## Locating a prescribed change in volume per atom within a set of silver-doped crystals

Out of 9 silver-doped crystals, one is sought whose change in volume per atom equals -1.151 % within 0.090 %. The change in volume per atom is computed candidate by candidate with PBEsol in VASP. The table below lists the distance to the site's neighbours for each candidate. These values come from earlier calculations.

```
candidate    crystal structure                      defect  mean distance to neighbours (Å)
Ni2CuAu3Sn2               Amm2  Ag-doped, cell of 32 atoms                             2.80
Al4CuPt                 P4/mmm  Ag-doped, cell of 24 atoms                             2.62
Na2HgSn                  F-43m  Ag-doped, cell of 32 atoms                             3.05
Zn2TeSe                   P3m1  Ag-doped, cell of 36 atoms                             2.63
Au                         fcc  Ag-doped, cell of 27 atoms                             2.88
TiAu4                     I4/m  Ag-doped, cell of 30 atoms                             2.86
Mg4GaBi                   R-3m  Ag-doped, cell of 24 atoms                             3.02
Mg2Zn3CdO6                P3m1  Ag-doped, cell of 36 atoms                             2.24
Hf2PtIrSi2              Pmc2_1  Ag-doped, cell of 24 atoms                             2.53
```

Among silver-doped crystals, a larger distance to the site's neighbours mostly goes with a smaller value of the change in volume per atom, according to earlier results. The search uses this relation.

For the first candidate, Ag-doped Hf2PtIrSi2, the change in volume per atom is 0.575 %.

Since the result is too high, a candidate with a larger distance to the site's neighbours is chosen. Ag-doped Mg4GaBi has a distance to the site's neighbours of 3.02 Å and gives -0.856 %.

The target lies below this value. The next crystal should have a larger distance to the site's neighbours, and Ag-doped Na2HgSn, at 3.05 Å, is chosen. Its result is -1.186 %.

This crystal meets the target of -1.151 % within the tolerance. Three runs were needed in total.